Searching among crystals that contain selenium for a target lattice thermal conductivity at 300 K

Which of these 11 crystals that contain selenium has a lattice thermal conductivity at 300 K of 11.89 W/(m K), give or take 0.50 W/(m K)? We work through them one by one with PBEsol runs in VASP 6.6.1. The table below gives the Debye temperature of each candidate, taken from earlier calculations.

```
candidate           elastic Debye temperature (K)
NaLi7Se4 (P-43m)                           345.72
Zn3CdSeS3 (R3m)                            288.02
BeSe (zinc blende)                         452.36
Sr2CaSe3 (P-3m1)                           284.56
Mg3BeSe4 (P-43m)                           279.28
MgZn5Se6 (Pmm2)                            266.73
Li8Se3S (Pm-3m)                            418.86
ZnCd2Se3 (I-4m2)                           205.38
RbLuSe2 (R-3m)                             221.73
Mg3PbSe4 (P-43m)                           114.10
KYSe2 (R-3m)                               264.43
```

The choice is guided by earlier results for crystals that contain selenium, where a higher Debye temperature mostly came with a higher lattice thermal conductivity at 300 K.

We started with Sr2CaSe3. Its lattice thermal conductivity at 300 K comes out at 7.75 W/(m K). Below target. Next is Zn3CdSeS3, with a higher Debye temperature (288.02 K). Result: 12.11 W/(m K). So this crystal is the one the search was after. Done after two runs.